# Search among crystals of three elements for a given effective hole mass

The 11 crystals of three elements considered here are calculated one at a time with GLLB-SC in GPAW, until one gives an effective hole mass of 0.478 mₑ within 0.060 mₑ. The crystal structures had previously been relaxed with r2SCAN+rVV10.

Earlier calculations give the band gap of every candidate, as set out in the following table.

| candidate | band gap (eV) |
|---|---|
| Ga2SeS (P-6m2) | 2.1 |
| IrTe6Br3 (R-3c) | 1.7 |
| Pb2SeS (P4mm) | 0.8 |
| WMo3Se8 (Pmm2) | 1.4 |
| Mo4Te5Se3 (Cm) | 1.0 |
| Al3B4N7 (Cm) | 5.4 |
| Ge4Te3S (Pm) | 0.3 |
| Sn8Te5S3 (Cm) | 0.9 |
| Ge2SeS (P2_1/c) | 1.7 |
| Ge4Te3Se (Pmc2_1) | 0.8 |
| Ge2TeSe (Pmc2_1) | 1.1 |

For crystals of three elements, earlier calculations indicate that the effective hole mass is mostly larger where the band gap is larger. The selection of candidates follows this trend.

The first candidate is Ge2TeSe, with an effective hole mass of 0.554 mₑ.

With the result above the target, Sn8Te5S3 follows, having a band gap of 0.9 eV, which is smaller. Its result is 0.455 mₑ.

This crystal meets the target within the tolerance and is the one sought, found after two runs.